## Determination of the shear strain between [11-20] and [1-100] that sets the band gap of SnS2 (CdI2 type)

For SnS2 (CdI2 type), the shear strain between [11-20] and [1-100] is varied until the band gap equals 1.17 eV within 0.01 eV. Each run uses PBE+D3(BJ) in GPAW 26.7.0. The available settings are restricted to 0, +1.5, +3 and +4.5 %.

A first calculation at 0 % gives 1.23 eV. Because the starting setting lies at the edge of the range and its result is too high, the remaining settings all lie on one side. Of these, +1.5 % is run next and yields 1.17 eV. The result matches 1.17 eV within the tolerance. The search ends here.